The question is this. At which pressure does the lattice parameter a of CoRu7 (Im-3m) reach 5.970 Å, within 0.003 Å? Calculations with PBEsol in VASP will answer it. Calculations are available only at the following settings: 0, 2.5, 5, 7.5 and 10 GPa.

The first setting is 0 GPa. It gives 5.987 Å. The current value is too high. We recall that pressure usually shortens the lattice parameters. This points to 5 GPa as the next setting, and the calculation gives 5.954 Å. A straight line through the last two runs reaches the target at about 2.6 GPa. The nearest available setting is 2.5 GPa. It gives 5.970 Å. This is within the tolerance. No further run is needed.